The question addressed here is the strain along [11-20] under uniaxial stress needed for the density of ZrN (NiAs type) to reach 7.466 g/cm³ within 0.006 g/cm³. It is answered by LDA calculations run in VASP. Calculations are available only at -1.5, -0.75, 0, +0.75 and +1.5 %.

A first calculation at 0 % yields 7.525 g/cm³. It is known that stretching a crystal usually lowers its density. Given a result that is too high, the search continued with +0.75 %, which gave 7.494 g/cm³. A straight line through the previous two results crosses the target at about +1.43 %. Taking the nearest available setting, +1.5 %, yields 7.463 g/cm³. This meets the target 7.466 g/cm³ within the tolerance, and no further run is needed.